**Finding the thickness of a film with (100) faces that gives KLaTiO4 (P4/nmm) a target mean nearest-neighbour distance**

This search asks which thickness of a film with (100) faces gives KLaTiO4 (P4/nmm) a mean nearest-neighbour distance of 2.1000 Å, within 0.0020 Å. The calculations are done with r2SCAN+rVV10 in the unnamed plane-wave code. Runs can be done at 3.8, 5.7, 7.6 and 9.5 Å, but not at any setting in between or beyond.

A first calculation at 3.8 Å yields 2.0604 Å.
Starting at one end of the range gave a value below what we want. From here the search can only go one way, so we try 7.6 Å. The result is 2.0891 Å.
The change helped, just not enough, so we push on to 9.5 Å. The result there is 2.1005 Å.
That falls close enough to 2.1000 Å, and the search is done.